Which of 14 films that contain cobalt has a density of states near the Fermi level of 0.895 states/eV per atom, within 0.040 states/eV per atom? Candidates are calculated one at a time, using PBEsol in VASP.

Each candidate has a mean nearest-neighbour distance from earlier calculations. These are listed below.

```json
[
  {"candidate": "Mn2CoPd(110)", "crystal structure": "P4/mmm", "film": "8.3 Å", "mean nearest-neighbour distance (Å)": 2.469},
  {"candidate": "Co2P(001)", "crystal structure": "Pnma", "film": "6.5 Å", "mean nearest-neighbour distance (Å)": 2.168},
  {"candidate": "CoNi2Si6(110)", "crystal structure": "Immm", "film": "6.2 Å", "mean nearest-neighbour distance (Å)": 2.274},
  {"candidate": "ZnCo2Sn(110)", "crystal structure": "P4/mmm", "film": "4.3 Å", "mean nearest-neighbour distance (Å)": 2.486},
  {"candidate": "HfCoNiSi2(010)", "crystal structure": "C2/m", "film": "5.5 Å", "mean nearest-neighbour distance (Å)": 2.311},
  {"candidate": "AlFe3Co2(110)", "crystal structure": "P4/mmm", "film": "3.9 Å", "mean nearest-neighbour distance (Å)": 2.333},
  {"candidate": "Fe3Co2(001)", "crystal structure": "I4/mmm", "film": "14.1 Å", "mean nearest-neighbour distance (Å)": 2.402},
  {"candidate": "CoNiSiGe(001)", "crystal structure": "P2_1/m", "film": "17.5 Å", "mean nearest-neighbour distance (Å)": 2.280},
  {"candidate": "Co3AgPd(001)", "crystal structure": "–", "film": "8 Å, Ag at the surface", "mean nearest-neighbour distance (Å)": 2.449},
  {"candidate": "FeCoNi(110)", "crystal structure": "I4mm", "film": "3.5 Å", "mean nearest-neighbour distance (Å)": 2.356},
  {"candidate": "CoNiB2(010)", "crystal structure": "Amm2", "film": "7.2 Å", "mean nearest-neighbour distance (Å)": 1.916},
  {"candidate": "CoNiO2(11-20)", "crystal structure": "R-3m", "film": "5.6 Å", "mean nearest-neighbour distance (Å)": 1.795},
  {"candidate": "MnFe2Co(110)", "crystal structure": "P4mm", "film": "3.9 Å", "mean nearest-neighbour distance (Å)": 2.355},
  {"candidate": "CoNi2Si3(010)", "crystal structure": "–", "film": "10 Å, Co at the surface", "mean nearest-neighbour distance (Å)": 2.293}
]
```

For films that contain cobalt, mean nearest-neighbour distance and density of states near the Fermi level tend to rise together. Earlier results show a larger mean nearest-neighbour distance mostly paired with a higher density of states near the Fermi level. This steers the choice.

1. Candidate one is CoNiSiGe(001). Result: 0.442 states/eV per atom.
2. Too low. ZnCo2Sn(110), with a larger mean nearest-neighbour distance of 2.486 Å, comes next. It yields 1.373 states/eV per atom.
3. A straight line through the last two results puts the target at a mean nearest-neighbour distance of about 2.380 Å. Of the remaining candidates, Fe3Co2(001) comes nearest, at 2.402 Å. It gives 0.916 states/eV per atom.

This crystal meets the target of 0.895 states/eV per atom. The search stops.